Sought: the thickness of a film with (110) faces at which the band gap of InAgSe2 (I-42d) reaches 1.451 eV, within 0.030 eV. This is answered by calculations with PBE in CP2K. Relaxation of the structures was done earlier, with r2SCAN, a different method. Only the settings 6.4, 8.6, 10.7 and 12.9 Å can be used for runs.

The search begins at 10.7 Å, which gives 1.032 eV. The value is too low, and the direction to go is not yet clear. A second run at 6.4 Å gives 1.450 eV. The target is reached within the tolerance, and the search is stopped.